This section describes how I searched for the pressure at which the minimum direct gap of Ge2NF (Aem2) equals 1.96 eV within 0.02 eV, with calculations at the PBE0@PBE level in GPAW. The structures used here are those obtained from an earlier relaxation with rev-vdW-DF2. Only 0, 1.5, 3 and 4.5 GPa can be used as settings.

I started at 0 GPa, which gives 2.29 eV. First run: an extreme setting, and the value is too high. There is nothing further out in that direction, so the search moves the other way. 3 GPa gives 2.04 eV. Drawing a straight line through the two most recent results puts the target at roughly 4.0 GPa. The nearest setting I can use is 4.5 GPa. It gives 1.96 eV. This is within the tolerance of the target, so I stopped the search here.